Finding the pressure that gives CaCd2P2 (P-3m1) the wanted band gap

Calculations with FLEUR MaX-R8.1 at the PBE level are employed to determine the pressure at which the band gap of CaCd2P2 (P-3m1) equals 1.105 eV within 0.010 eV. All crystals were first relaxed at the PBEsol level, and these structures were then used throughout. Only the settings 0, 1.5, 3 and 6 GPa are accessible to the calculations, which restricts the comparison to these points.

Starting at 0 GPa, one obtains 0.971 eV. A value that is too low at the very end of the range leaves only the settings on one side to be tried, and the search accordingly moved to 3 GPa, where the result was 1.108 eV. This value is within the tolerance of the target, so no further runs were needed, and the search was complete after two runs.